Our question is which of 12 crystals that contain sodium has a formation energy of -2.1066 eV/atom, allowing a tolerance of 0.0900 eV/atom. We calculate the formation energy with MACE-MPA-0 in MACE, one candidate after another.

Earlier calculations have already provided the mean nearest-neighbour distance for every candidate, as shown in the table below.

```
candidate            mean nearest-neighbour distance (Å)
Na2TaNbO6 (P4/mmm)                                 2.160
Na3Sb (P6_3/mmc)                                   3.121
NaCu2AuHg2I8 (F222)                                2.718
NaSrNbBiO6 (F-43m)                                 2.223
Na2CdSe2O6 (R-3m)                                  1.919
NaZrTiBiO6 (Cm)                                    1.994
Na3SbS4 (I-43m)                                    2.595
Na2CdSi (F-43m)                                    2.997
Rb2NaTi2AgO6 (C2)                                  2.111
NaScZr2O6 (Amm2)                                   2.051
NaNbO2 (R-3m)                                      2.226
NaInCu2O4 (Amm2)                                   1.967
```

For crystals that contain sodium, earlier results suggest that a larger mean nearest-neighbour distance usually goes together with a higher formation energy. This gives us a useful hint about which candidate to try next.

A first calculation for NaZrTiBiO6 gives -2.5876 eV/atom.

Since the result is too low, the next candidate should have a larger mean nearest-neighbour distance. NaSrNbBiO6, at 2.223 Å, gives -2.1864 eV/atom.

Since this result falls within the tolerance, we have found the crystal that matches -2.1066 eV/atom, after two runs.